I sought the share of Mg replaced by Zn at which the band gap of MgCN2 (R-3m) reaches 5.039 eV within 0.080 eV, using HSE06 calculations in the unnamed plane-wave code. The structures used here had been relaxed with r2SCAN in advance. Calculations can be carried out only at the following settings: 0, 33.3, 66.7 and 100 %.

I began at 66.7 % and obtained 3.784 eV. The result is too low, but one point cannot show the direction of change, so I added a run at 100 %. This gave 3.418 eV.

The change was in the wrong direction. Switching to 0 %, on the other side, gave 5.082 eV. The result agrees with the target within the tolerance, and the search was complete after three runs. If I interpolate between the runs, I obtain about 2.2 % as the setting giving exactly 5.039 eV.